Finding the share of Ga replaced by Al that gives Ga4As3P (Amm2) a target lattice parameter a

The goal is the share of Ga replaced by Al that brings the lattice parameter a of Ga4As3P (Amm2) to 3.979 Å, within 0.001 Å. We calculate with PBEsol in VASP 6.6.1. A run is possible at 0, 12.5, 50, 87.5 and 100 %, and at no setting in between or beyond.

Starting at 12.5 %, the calculation gives 3.964 Å.

Since the value is too low and one run gives no direction, the next run goes to 0 %. It returns 3.961 Å.

Drawing a straight line through the last two results, we expect the target at about 75 %. The run at 87.5 %, the nearest option, yields 3.977 Å.

The last two runs, joined by a straight line, point to about 98 %. The closest available setting, 100 %, gives 3.979 Å.

With this result inside the tolerance, the search is complete.